We ask at which pressure the minimum direct gap of Ta2Pb2O7 (Fd-3m) reaches 1.61 eV, within 0.01 eV, and answer this with AM05 calculations in VASP. It should be kept in mind that the calculations were restricted to 0, 3, 6 and 12 GPa.

A first calculation at 0 GPa gives a value of 1.64 eV.
A value that is too high at the very end of the range leaves only one direction open. The search accordingly moves to 3 GPa, where the result is 1.61 eV.
With the result now inside the tolerance, the search ends. It required two runs in all.